We screen 13 point defects in crystals that contain sulfur for a maximum gap near the Fermi level of 2.4 eV, allowing 0.1 eV, with sequential WC calculations in SIESTA.

For each candidate, the distance to the site's neighbours is known from earlier calculations, as the following table shows.

```
candidate    crystal structure                                                                defect  mean distance to neighbours (Å)
ZnHgSeS                     Cm                     12.5% Au, −3% biaxial strain in the (10-10) plane                            2.560
ZnCu2GeS4                I-42m                                                              12.5% Cl                            2.520
Zn4SeS3                     Pm                                                              6.25% Ga                            2.510
NaH3SO5                     Cc                                                                  5% N                            1.061
VAg3Se3S                   R3m                                             P-doped, cell of 32 atoms                            2.368
CaBiS2F                      –                                                       12.5% Br, sheet                            3.261
ZnCd4Se2S3                 R3m                                                              8.33% Al                            2.318
Zn4CdS5                  I-4m2                                                                25% Li                            2.444
LiLaSO                  P4/nmm                                                                25% Hf                            2.066
CaHgSO                  P6_3mc  In-doped, +1.6% biaxial strain in the (0001) plane, cell of 32 atoms                            2.253
Mg3ZnS4                  Pm-3m                                            Ag-doped, cell of 32 atoms                            2.687
Zn5TeSe2S2               I-4m2                                                                10% Al                            2.339
ZnCd2HgSe3S                 Pm                                            As-doped, cell of 32 atoms                            2.519
```

The choice of candidates follows a trend seen in earlier results for point defects in crystals that contain sulfur. In these, a larger distance to the site's neighbours usually comes with a smaller maximum gap near the Fermi level.

The search begins with ZnHgSeS with 12.5% Au, which yields 0.3 eV. Since the result is too low, the next candidate has a smaller distance to the site's neighbours. LiLaSO with 25% Hf (2.066 Å) gives 2.4 eV. The crystal thus meets the target of 2.4 eV, and no further candidate is needed.